We want to know at which biaxial strain in the (10-10) plane the density of Ti4ZnGeC2 (P-6m2) comes to 5.56 g/cm³, give or take 0.01 g/cm³. The calculations were done with PET-MAD-S 1.6 in UPET. I should say that runs are possible at -1, 0, +1 and +2 % and at nothing in between.

Starting at 0 %, the result was 5.48 g/cm³. The value so far is too low. Since stretching a crystal usually lowers its density, the next setting belongs on the side that corrects this, so I tried -1 %, which gives 5.56 g/cm³. This result is close enough to 5.56 g/cm³, so no further runs are needed. The search took two runs in total.